# Control of the ionisation energy of MoTe2 (P6_3/mmc) through the number of layers

I searched for the number of layers at which the calculated ionisation energy of MoTe2 (P6_3/mmc) equals 4.921 eV within 0.001 eV. All runs used rVV10 in Quantum ESPRESSO. I could run the calculations only at the following settings: 1, 2, 3 and 4 layers.

I began at 2 layers, which gave 4.973 eV. The value was too high. Since one run alone does not indicate the direction, a second run followed at 3 layers, giving 4.924 eV. The direction was correct, the distance not. At 4 layers, further along, the result was 4.921 eV. This is within the tolerance, so the search ended there after three runs.